**Matching a desired Debye temperature within a set of crystals of four elements**

The question here is which of 14 crystals of four elements has a Debye temperature of 210.93 K, to within 20.00 K. I calculated the Debye temperature of the candidates one after another with PET-OMAD-S, using UPET.

The mean nearest-neighbour distance of every candidate is known from earlier calculations and is given in the following table.

| candidate | structure | mean nearest-neighbour distance (Å) |
|---|---|---|
| Cd4TeSe2S | P-42m | 2.603 |
| Al3Ga3Sb5As | P3m1 | 2.605 |
| CsPbBr2Cl | P4/mmm | 3.109 |
| YScSi2O7 | C2 | 1.730 |
| Sc2AlGaSe6 | R3 | 2.576 |
| Sc2AlInN4 | P2/m | 2.175 |
| MgSn2Pb3Te6 | C2/m | 3.093 |
| Sn2Pb2Se3S | I4/mmm | 2.959 |
| MgZnCd2S4 | P3m1 | 2.419 |
| TiNb2CN2 | P3m1 | 2.158 |
| Si4Ge3Pb2C3 | P3m1 | 2.158 |
| NbWMoSi6 | Fmm2 | 2.611 |
| Zr2AlRh4Pb | R-3m | 2.636 |
| Ag5IBrCl3 | Imm2 | 2.735 |

I chose candidates using a trend seen in earlier results for crystals of four elements: those with a larger mean nearest-neighbour distance mostly have a lower Debye temperature.

The first candidate was MgSn2Pb3Te6, for which I obtained a Debye temperature of 186.23 K. With the result too low, I selected Sn2Pb2Se3S, which has a smaller mean nearest-neighbour distance of 2.959 Å. It yielded 199.75 K. With this result inside the tolerance, I identified this crystal as the one sought.